Which of 11 films with (110) faces has an ionisation energy of 4.5 eV within 0.1 eV? Candidates calculated in turn with rSCAN using VASP. Crystal structures were relaxed with PBEsol before these calculations. Earlier calculations give the following band gap for the candidates.

| candidate | crystal structure | film | band gap (eV) |
|---|---|---|---|
| CsI(110) | CsCl type | 12.7 Å | 4.108 |
| V2Cd2O7(110) | C2/m | 16.3 Å | 2.862 |
| BN(110) | zinc blende | 5.1 Å | 3.143 |
| AlN(110) | – | 11 Å, Al at the surface | 3.057 |
| Sc2Al5N7(110) | – | 11 Å, Sc at the surface | 1.835 |
| ZnSiAs2(110) | I-42d | 7.9 Å | 0.732 |
| Al5Ga2N7(110) | – | 11 Å, Ga at the surface | 2.852 |
| ZrO2(110) | I4_1/amd | 7.1 Å | 3.788 |
| SiC(110) | zinc blende | 12.3 Å, H-capped | 2.207 |
| ScInN2(110) | P4/mmm | 9.1 Å | 0.435 |
| GaAlN2(110) | P4/mmm | 6.2 Å | 0.928 |

For films with (110) faces, earlier results give a trend: where the band gap is larger, the ionisation energy is mostly higher. The choice of candidates follows this. SiC(110) first. Result 5.3 eV. Above target. The next candidate, GaAlN2(110), has a smaller band gap of 0.928 eV and returns 4.5 eV. Accepted as the crystal looked for. Total: two runs.